The biaxial strain in the (0001) plane is sought at which the volume per atom of Cu6RhIr (P-6m2) comes to 12.68 Å³, within 0.02 Å³. The volume per atom is calculated with PET-OMat-S in UPET. Runs can be made only at 0, +0.8, +1.6 and +2.4 %.

At 0 %, the first run gives 12.57 Å³.

The value is too low. Given that stretching a crystal usually gives it more volume, the appropriate next setting is +1.6 %. The run with +1.6 % gives 12.80 Å³.

By a straight line through the last two points, the target lies at about +0.77 %. Next run at +0.8 %, the nearest possible setting, gives 12.69 Å³.

This is within the tolerance, and the search ends.

The runs, in order of execution:

```json
[
  {"strain (%)": 0, "volume per atom (Å³)": 12.57},
  {"strain (%)": 1.6, "volume per atom (Å³)": 12.80},
  {"strain (%)": 0.8, "volume per atom (Å³)": 12.69}
]
```